Which biaxial strain in the (0001) plane gives ZrSnSe4 (P-3m1) the strain normal to the plane we want

Here's the question. At what biaxial strain in the (0001) plane does the strain normal to the plane of ZrSnSe4 (P-3m1) reach 0.594 %, within 0.100 %? We answer it with r2SCAN+D3(BJ) calculations in VASP 6.6.1. The choices are -2, -1, +1 and +2 %. Those are the only settings we can run.

Start with +1 %. It comes out at -0.610 %. So far the value is too low. We know that a crystal that is stretched in a plane usually gets thinner across it. So the next setting is -2 %. It gives 1.147 %. The straight line through the last two results reaches the target near -1.1 %. So next is -1 %, the closest we have. That gives 0.593 %. This one is within the tolerance. So we are finished. It took three runs.

Let's put all the runs in one table, first to last.

```
strain (%)  normal strain (%)
1                      -0.610
-2                      1.147
-1                      0.593
```